Search over the thickness of a film with (010) faces for a target band gap of ZnCd3Te4 (Cm)

The thickness of a film with (010) faces at which the band gap of ZnCd3Te4 (Cm) reaches 1.915 eV, within 0.040 eV, is sought by calculations with PBEsol in Quantum ESPRESSO 7.5. Calculations are available for 4.5, 6.8, 9 and 11.3 Å only.

The first calculation, at 11.3 Å, results in 1.569 eV. A value that is too low was obtained in the first run, which used the extreme setting. Only one side is therefore left, and 6.8 Å is run next, giving 1.917 eV. This is within the tolerance, and the search is ended.